Search over biaxial strain in its plane for a set band gap in LaYGeI2 (single layer)

At what biaxial strain in its plane does the band gap of LaYGeI2 (single layer) reach 0.29 eV, within 0.01 eV? Calculations with PBE in Quantum ESPRESSO answer this. No setting other than -1.5, -0.75, 0, +0.75 and +1.5 % is open for a run.

The search starts at +0.75 %. The result there is 0.39 eV. The value is above the target. A second run at 0 % is needed to find the direction. It gives 0.34 eV. A linear estimate from the last two runs puts the target near -0.75 %. The run is made at -0.75 %, the closest available setting. The result is 0.29 eV. The result meets the target within the tolerance. No further runs are needed.